Searching crystals that contain tellurium for a chosen effective electron mass

This entry searches 8 crystals that contain tellurium for an effective electron mass of 0.516 mₑ. A deviation of 0.010 mₑ is accepted. Each candidate is calculated in turn with PBEsol in Quantum ESPRESSO.

Each candidate has a band gap from earlier calculations. These values are collected in the table.

```
candidate            band gap (eV)
Cd5Te4Se (R3m)                 0.3
ZnCd3TeSe3 (P3m1)              0.5
Zn4TeSe2S (Pmm2)               0.9
ZnCd2Te2Se (Imm2)              0.5
Mg2PbTe2Se (Cm)                1.2
ZnCd4Te5 (R3m)                 0.6
MgCd2Te3 (I-4m2)               1.1
Ag2Bi2TeSCl4 (Amm2)            1.4
```

For crystals that contain tellurium, the band gap and the effective electron mass tend to rise together. A larger band gap usually means a larger effective electron mass. The search uses this pattern. The first candidate is Zn4TeSe2S. Its effective electron mass comes out as 0.101 mₑ. The result falls short. Next comes Mg2PbTe2Se, with a larger band gap of 1.2 eV. The calculation gives 0.517 mₑ. This crystal meets the target of 0.516 mₑ. The search ends here.